Lattice parameter a of AlGaO3 (Cm) as a function of share of O replaced by P

At which share of O replaced by P does the lattice parameter a of AlGaO3 (Cm) equal 12.79 Å, within 0.05 Å? MACE-MPA-0+D3(BJ) calculations in MACE 0.3.16 are used to answer this. Runs are available at 0, 5.56, 8.33 and 16.67 % and at no intermediate or further settings.

The first run, at 8.33 %, gives 12.88 Å. Because the value is too high and one point does not give the direction, the next run is at 0 %. The result is 12.11 Å.

The next setting, 5.56 %, lies between 0 % and 8.33 %, where the results are on either side of the target. It gives 12.64 Å. The target of 12.79 Å lies between the results for 5.56 % and 8.33 %, which are neighbouring settings, but neither result is within the tolerance. The closest is 8.33 %, with 12.88 Å. A straight line between the two results reaches the target at about 7.3 %.